**Searching among crystals that contain hafnium for a crystal with a chosen shear modulus**

Target for this search: a shear modulus of 97 GPa, within 3 GPa, among 9 crystals that contain hafnium. Candidates are calculated in turn with PET-OMat-S in UPET. Earlier calculations already provide mean nearest-neighbour distance for all candidates, summarised in this table.

| candidate | structure | mean nearest-neighbour distance (Å) |
|---|---|---|
| HfNiSi2 | Pmma | 2.4501 |
| HfTi2Nb2C2N3 | Imm2 | 2.1872 |
| CaHfAg2Sn4 | P4/mmm | 3.1319 |
| HfTaAl3C4 | P-6m2 | 2.0799 |
| ZrHfPd2Sn2 | P-4m2 | 2.7561 |
| HfSi5SnC5 | P3m1 | 1.9724 |
| Hf2NbAlO8 | Cmm2 | 1.9850 |
| Hf2NbMoN4 | P3m1 | 2.2448 |
| Hf5SiN8 | R-3m | 2.0475 |

For crystals that contain hafnium, earlier results indicate that shear modulus mostly falls where mean nearest-neighbour distance is larger. The search uses this to pick candidates.

1. For the first candidate, ZrHfPd2Sn2, the shear modulus comes out at 55 GPa.
2. Too low. Next is HfNiSi2, whose mean nearest-neighbour distance of 2.4501 Å is smaller, with a result of 66 GPa.
3. Since the result is too low, HfTi2Nb2C2N3 is chosen next for its smaller mean nearest-neighbour distance of 2.1872 Å, and it gives 149 GPa.
4. Joining the last two results by a straight line gives a mean nearest-neighbour distance of about 2.3519 Å. Hf2NbMoN4, with 2.2448 Å, is nearest among those left and yields 141 GPa.

After four runs, the search has not found the wanted crystal. The results so far, together with the rule that guided the search, place its mean nearest-neighbour distance between 2.2448 Å and 2.4501 Å, yet none of the untried candidates falls in that range. The closest result came from HfNiSi2, with 66 GPa.